Which strain along [100] under uniaxial stress gives InCuSeS (Pmm2) the wanted volume per atom

Runs with PBEsol in GPAW 26.7.0 are used to locate the strain along [100] under uniaxial stress at which the volume per atom of InCuSeS (Pmm2) equals 22.304 Å³, within 0.008 Å³. Runs can be set up at -2.25, -1.5, -0.75 and 0 %. Intermediate settings are not possible.

At 0 % the first run gives 22.410 Å³. Current value: too high. Since stretching a crystal usually gives it more volume, the next setting is -1.5 %. Result: 22.302 Å³. That meets the target 22.304 Å³ within tolerance. Search stopped after two runs.